Calculations with PET-MAD-S 1.6 in UPET are used to find which of 9 crystals of space group R-3m reaches a density of 5.512 g/cm³, within 0.500 g/cm³. We go through the candidates one by one.

The mean atomic mass of every candidate is known beforehand and is shown below.

| candidate | mean atomic mass (u) |
|---|---|
| Ti2O3 | 28.7 |
| Sr3V2O8 | 37.9 |
| AgInTe2 | 119.5 |
| CuAu6 | 177.9 |
| Li3Al2 | 15.0 |
| ScGaAs2 | 66.1 |
| BaHgF4 | 69.0 |
| CsRbBr2 | 94.5 |
| LiAu4 | 159.0 |

Among crystals of space group R-3m, a higher mean atomic mass has mostly gone with a higher density in earlier results. This helps us decide which candidate to try.

1. We begin with CuAu6. Its density comes out as 17.358 g/cm³.
2. That is too high, so next we pick a crystal with a lower mean atomic mass: ScGaAs2, at 66.1 u. It gives 5.537 g/cm³.

That is close enough to 5.512 g/cm³, and the search ends with this crystal.